Among 9 crystals that contain calcium, we want one whose bulk modulus is 17.2 GPa, within 1.0 GPa. The bulk modulus is calculated for each candidate in turn, with PBE+D3(BJ) in VASP.

For each candidate, the volume per atom from earlier calculations is listed below.

```
candidate,volume per atom (Å³)
SrCaH4 (P4/nmm),14.52
CaH2 (fluorite),12.80
SrCaH4 (P4/mmm),14.53
Ca2BrCl3 (P3m1),28.51
Ca2H2BrCl (P4mm),17.53
CaCdCl4 (C2/m),26.12
CaMgCl4 (P2/m),24.77
CaCdH4O4 (P2/m),10.32
Sr2CaPbO (P4/mmm),25.64
```

Earlier work on crystals that contain calcium gives a useful rule of thumb: larger volume per atom, mostly lower bulk modulus. That is what steers the next pick.

First up is Sr2CaPbO, with a bulk modulus of 48.2 GPa.

The result is above target, so a larger volume per atom is called for. Ca2BrCl3 has 28.51 Å³ and comes out at 17.0 GPa.

This is the crystal we were looking for, so the search stops after two runs.